The objective is a minimum direct gap of 5.35 eV for C (diamond), to within 0.02 eV, by adjusting the isotropic strain. Each run is a PBE calculation in the unnamed plane-wave code. Only the following settings can be evaluated: -2.5, -1, 0, +1.5, +2, +2.5 and +3 %.

At 0 %, the initial run gives 5.58 eV.

Since the result exceeds the target and the direction is not yet known, a further run is made at -1 %, giving 5.67 eV.

The linear estimate based on the last two runs is approximately +2.56 %. The closest setting that can be used is +2.5 %, and it yields 5.38 eV.

Using a linear estimate from the last two runs, the target lies at about +2.86 %. The nearest available setting, +3 %, gives 5.34 eV.

This meets the tolerance, and the search is complete after four runs.